Here is how I searched 9 crystals that contain fluorine for a maximum zone-centre phonon frequency without LO shift of 533.1 cm⁻¹, to within 10.0 cm⁻¹. Each candidate was calculated separately with SevenNet-l3i5 in SevenNet. Here is the mean nearest-neighbour distance for each candidate, taken from earlier calculations:

```
candidate        mean nearest-neighbour distance (Å)
Sr2NF (Fd-3m)                                   2.64
NaCuF2 (P4/mmm)                                 2.28
K2OsBrF5 (I4mm)                                 2.23
Sr2CaF6 (Immm)                                  2.44
AgGeF6 (P-1)                                    1.87
KBiF4 (Cmmm)                                    2.33
HfPbO2F2 (R3m)                                  2.17
KNaMgF4 (I4mm)                                  2.13
Cd2ClOF (Cmme)                                  2.31
```

From what we already know about crystals that contain fluorine, a lower maximum zone-centre phonon frequency without LO shift usually comes with a larger mean nearest-neighbour distance. That guided the next pick.

I started with HfPbO2F2, whose maximum zone-centre phonon frequency without LO shift came out at 613.5 cm⁻¹.

That was too high. I tried Cd2ClOF next, with a mean nearest-neighbour distance of 2.31 Å, which is larger, and found 527.5 cm⁻¹.

That makes this the crystal I was after, matching 533.1 cm⁻¹ closely enough.